The minimum direct gap of ScSbTe2Se (single layer) as a function of biaxial strain in its plane

We look for the biaxial strain in its plane that brings the minimum direct gap of ScSbTe2Se (single layer) to 1.335 eV, to within 0.004 eV, calculating with r2SCAN in the unnamed code. Calculations were possible only at 0, +1, +2 and +4 %.

Starting with 0 %, we get 1.346 eV. With the first run at an extreme setting and its value too high, every remaining setting lies on one side of it. Of these, we take +1 % next, and it gives 1.334 eV. That is close enough to the target of 1.335 eV, and the search stops after two runs. To hit 1.335 eV exactly, interpolation between the runs suggests about +0.92 %.